# The pressure that brings TiNiSi (Pnma) to the wanted lattice parameter b

The task is to find the pressure at which TiNiSi (Pnma) has a lattice parameter b of 3.6057 Å, within 0.0030 Å. I use PBEsol calculations in VASP 6.6.1 for it. I can run the calculations at 0, 3, 6 and 9 GPa and at no other settings.

The first result, at 6 GPa, is 3.5892 Å. So far the value comes out too low. I choose 0 GPa next because pressure usually shortens the lattice parameters, and it gives 3.6263 Å. Going by a straight line through the last two points, the target lies at about 3.3 GPa. So I take 3 GPa, the nearest setting, which gives 3.6073 Å. It falls within the tolerance, which ends the search after three runs.